Which crystal to pick among crystals that contain aluminium for a target minimum direct gap

The goal here is to find, among 10 crystals that contain aluminium, one with a minimum direct gap of 1.41 eV, within 0.06 eV. Candidates were calculated one after another with HSE06 in PySCF. The geometries used here come from an earlier relaxation with r2SCAN, not with the method that produced the tabulated values. The table below gives the mean atomic mass of each candidate, which is known beforehand.

\begin{tabular}{lrr}
\hline
candidate & structure & mean atomic mass (u) \\
\hline
Al2InSbAs2 & Imm2 & 73.40 \\
Al2SbAs & P-4m2 & 62.66 \\
AlInSbP & R3m & 73.63 \\
AlIn2BN4 & Pm & 40.43 \\
AlInAsP & R3m & 61.92 \\
InAlSb2 & R3m & 96.33 \\
AlIn3Sb2As2 & C2 & 95.60 \\
GaAl3N4 & P-4m2 & 25.84 \\
AlInSbP & P3m1 & 73.63 \\
Al4SbAs2P & I-4 & 51.31 \\
\hline
\end{tabular}

Earlier results for crystals that contain aluminium show that those with a higher mean atomic mass mostly have a smaller minimum direct gap. This guides the choice of the next candidate.

Starting with InAlSb2, the calculated minimum direct gap is 0.97 eV.

That is too low, so a crystal with a lower mean atomic mass comes next: AlIn3Sb2As2, with a mean atomic mass of 95.60 u. It gives 0.59 eV.

The result for AlIn3Sb2As2 moved away from the target, against the rule of thumb, so the mean atomic mass is not all that matters. The search continues. Since the value is too low, the next candidate should have a lower mean atomic mass. That is AlInSbP (R3m), at 73.63 u, and it yields 0.69 eV.

Below the target, so the search turns to a lower mean atomic mass. For Al2SbAs, with a mean atomic mass of 62.66 u, the result is 1.43 eV.

So this is the crystal we were after, and no further candidates need checking.